# The in-plane stress of AlIn2N3 (P3m1) as a function of biaxial strain in the (0001) plane

At which biaxial strain in the (0001) plane does the in-plane stress of AlIn2N3 (P3m1) reach -5.5 GPa, within 0.5 GPa? This is answered here by calculations with MACE-MPA-0+D3(BJ) in MACE 0.3.16. For reference, the available settings are -2, -1, +1 and +2 %, and no others.

We begin at +2 %, which gives 4.6 GPa. It is known that more stretching needs more tensile stress. With the current value too high, the next setting to try is +1 %, which yields 2.3 GPa. A linear estimate from the last two runs puts the target near -2.4 %. The closest setting that can be used is -2 %, and it gives -5.2 GPa. This meets the target: at -2 %, the value is -5.2 GPa, after three runs in all.